At what thickness of a film with (11-20) faces does the ionisation energy of Zn2TeSe (P3m1) come to 5.80 eV, within a tolerance of 0.02 eV? This is settled by calculations at the PBEsol level in VASP 6.6.1. Calculations are, however, available only at 4.1, 6.2, 8.3 and 10.3 Å, so the answer must be drawn from these settings alone.

The first run, at 8.3 Å, gives 5.52 eV.

The value falls short of the target. Since one run alone does not reveal the direction of change, a further calculation is performed at 4.1 Å, yielding 5.79 eV.

This falls within the tolerance, and the search concludes after two runs.